Band gap across crystals that contain nitrogen: a search for a target value

We search among 8 crystals that contain nitrogen for one with a band gap of 0.96 eV within 0.05 eV, computing one candidate at a time with AM05 in SIESTA. The mean atomic mass is already known for every candidate. The table lists it:

| candidate | structure | mean atomic mass (u) |
|---|---|---|
| Zr8SiCN6 | C2/m | 53.4 |
| TaNbN | P3m1 | 96.0 |
| Li2GeN2 | I4/mmm | 22.9 |
| AlGa2N3 | R3 | 34.7 |
| NbNO | I4_1md | 41.0 |
| Ga4PN3 | P-43m | 44.0 |
| InBN2 | P3m1 | 38.4 |
| HfTiNb2C2N2 | P3m1 | 58.0 |

Among crystals that contain nitrogen, a higher mean atomic mass has mostly gone together with a smaller band gap in earlier results, and the search makes use of this. For Zr8SiCN6, the first candidate, we obtain a band gap of 0.00 eV. Since the result is too low, we go to a lower mean atomic mass: AlGa2N3, at 34.7 u, gives 2.63 eV. A straight line through the last two results puts the target at a mean atomic mass of about 46.6 u. Among the remaining candidates Ga4PN3 comes nearest (44.0 u), and it gives 0.00 eV. A linear estimate from the last two results places the target near a mean atomic mass of 40.6 u. We take NbNO, the closest remaining candidate at 41.0 u, and obtain 0.98 eV. This crystal matches the target of 0.96 eV, and the search stops after four runs.